A search over strain along [0001] under uniaxial stress for a chosen minimum direct gap of CdSiCS (P3m1)

The aim was to find the strain along [0001] under uniaxial stress at which the minimum direct gap of CdSiCS (P3m1) reached 1.325 eV, within 0.020 eV. This was done with r2SCAN calculations in Quantum ESPRESSO 7.5. Relaxation of the crystal structures had been carried out beforehand with PBEsol. Runs were possible at -1.5, -1, -0.5 and 0 % and at no intermediate or further settings.

The search began at 0 %, which gave 1.093 eV.
At the outermost setting the value was too low. This left the settings on one side only, and of these -1 % was taken next. It gave 1.326 eV.
The search was therefore finished, having reached 1.325 eV within the tolerance.
By interpolation between the runs, the value of exactly 1.325 eV would have been obtained at about -0.996 %.